### Rb2KAsF6 (Fm-3m): finding the share of F replaced by Cl that gives the wanted band gap

Question: at which share of F replaced by Cl does the band gap of Rb2KAsF6 (Fm-3m) reach 6.0 eV, within 0.1 eV? Calculations with HSE06@PBE in GPAW 26.7.0 are used to find out. Structures used here were first relaxed at the r2SCAN level. The available settings are 0, 16.7, 50, 83.3 and 100 %, and no others can be run.

At 16.7 % the result is 5.4 eV. Since the value is too low and the trend is unknown, a test run follows at 83.3 %: 4.5 eV. The last step went the wrong way. On the other side, at 0 %, the value is 6.0 eV. This meets the target of 6.0 eV. Search ends.